Which of 11 point defects in crystals that contain copper has a change in volume per atom of -0.6 %, within 0.1 %? Candidates are calculated one by one, using SG4 in VASP 6.6.1. For each candidate, the distance to the site's neighbours from previous calculations is tabulated below.

```
candidate      crystal structure                      defect  mean distance to neighbours (Å)
Cu3Pd                 Cu3Au type  Au-doped, cell of 32 atoms                            2.611
InCuSe2                    I-42d                       10% W                            2.396
Cu3Pt                 Cu3Au type  Ag-doped, cell of 32 atoms                            2.612
Cu2ZnSnSe4                 I-42m  Hf-doped, cell of 40 atoms                            2.529
MgCu2SiSe4                Pmn2_1   S-doped, cell of 32 atoms                            2.284
In3CuP2Te2                 P-4m2  Si-doped, cell of 32 atoms                            2.540
GaInCuAgSe4                  I-4  Pb-doped, cell of 32 atoms                            2.889
CuPt                        R-3m  Ag-doped, cell of 32 atoms                            2.685
In2CuAgTe2Se2                 C2  Sb-doped, cell of 32 atoms                            2.685
CuSn                   NiAs type  Sb-doped, cell of 32 atoms                            2.673
Cu2HgSnS4                  I-42m  Al-doped, cell of 32 atoms                            2.272
```

Among point defects in crystals that contain copper, a larger distance to the site's neighbours has generally gone with a larger change in volume per atom in earlier results, and the search is steered accordingly.

The first calculation, for InCuSe2 with 10% W, yields 1.9 %.

Since the value is too high, the search moves to a smaller distance to the site's neighbours and takes Al-doped Cu2HgSnS4 (2.272 Å), which yields -1.9 %.

From the last two results, a linear estimate puts the target at a distance to the site's neighbours of roughly 2.314 Å. Among those left, S-doped MgCu2SiSe4 is nearest with 2.284 Å. It yielded -1.1 %.

Search closed after three runs. On the results to date and the rule used to guide the search, the required crystal should have a distance to the site's neighbours between 2.284 Å and 2.396 Å. None of the candidates not yet tried falls within that range. The nearest result was that of S-doped MgCu2SiSe4, at -1.1 %.